For Cu3Au4PdSn4 (C2/m), the pressure is sought that gives a lattice parameter a of 5.599 Å, with a tolerance of 0.005 Å. All runs use LDA in the unnamed plane-wave code. The protocol allows calculations at 0, 1.5, 3 and 6 GPa and at no intermediate or further settings.

At 3 GPa the first result is 5.647 Å.

At this stage the result is too high, and pressure usually shortens the lattice parameters. Setting 6 GPa is therefore run next. It gives 5.599 Å. The value is within the tolerance, which ends the search after two runs.